Setting the lattice parameter a of WMoS4 (Pmma) by means of pressure

The lattice parameter a of WMoS4 (Pmma) depends on the pressure. The aim is a value of 12.2680 Å, within 0.0300 Å. The runs use r2SCAN+rVV10 in the unnamed code. Calculations are available only at 0, 1, 2, 3 and 4 GPa.

The search starts at 0 GPa. The result is 12.4613 Å. A result that is too high calls for a change of setting. The change is chosen because pressure usually shortens the lattice parameters. 2 GPa is taken next. It yields 12.1123 Å.

A straight line through the last two runs reaches the target at about 1.1 GPa. The nearest available setting is 1 GPa. It gives 12.2622 Å. The result matches the target of 12.2680 Å within the tolerance. No further run is needed.